The question is which pressure brings the volume per atom of Ti2TaCu3 (P3m1) to 13.74 Å³, within 0.08 Å³. Runs with PBEsol in VASP 6.6.1 are used to find it. Runs could be carried out at 0, 5, 10 and 15 GPa and at no other setting.

The search begins at 5 GPa, which gives 13.90 Å³. The value obtained so far was too high. It is known that pressure lowers the volume per atom. The next run therefore used 10 GPa, on the side this points to. It gave 13.49 Å³. The target of 13.74 Å³ lies between the results for 5 GPa and 10 GPa. These two settings are neighbours among those available. Neither result lies within the tolerance. The closer of the two is 5 GPa, with 13.90 Å³. A straight line between the two results reaches the target at about 7.0 GPa.